For Si3Ge3N8 (R3), the biaxial strain in the (0001) plane was varied to bring the band gap to 4.87 eV, within 0.03 eV. Each run was a PBE0@PBE calculation in GPAW. All crystals had first been relaxed with PBE, and these structures were then used for the calculations. Because runs were possible at 0, +0.75, +1.5 and +2.25 % only, the search was restricted to this set of settings.

The first setting tried was 0 %, and the result was 5.06 eV. Since the first run had been at the end of the available settings and its value was too high, the remaining candidates all lay on one side. Running +0.75 % next gave 4.85 eV. This result was close enough to the target of 4.87 eV, and the search was stopped after two runs.